# Search over strain along [001] under uniaxial stress for a target c-axis lattice thermal conductivity at 300 K in AlIn2N3 (I-4m2)

We search for the strain along [001] under uniaxial stress at which the c-axis lattice thermal conductivity at 300 K of AlIn2N3 (I-4m2) reaches 45.9 W/(m K) within 0.1 W/(m K), using PET-OMat-S calculations in UPET 0.3.1. The available settings are limited to 0, +1.2, +2.4 and +3.6 %.

We start at 0 % and obtain 46.2 W/(m K).

Because the first run already sits at the end of the available range and its result is too high, the search continues on the one remaining side with +1.2 %, which yields 45.7 W/(m K).

No setting meets the tolerance. The target of 45.9 W/(m K) lies between the results for 0 % and +1.2 %, which are neighbouring settings, but neither result falls within the tolerance. The closer of the two is +1.2 %, with 45.7 W/(m K). A linear interpolation between the two results reaches the target at about +0.7 %.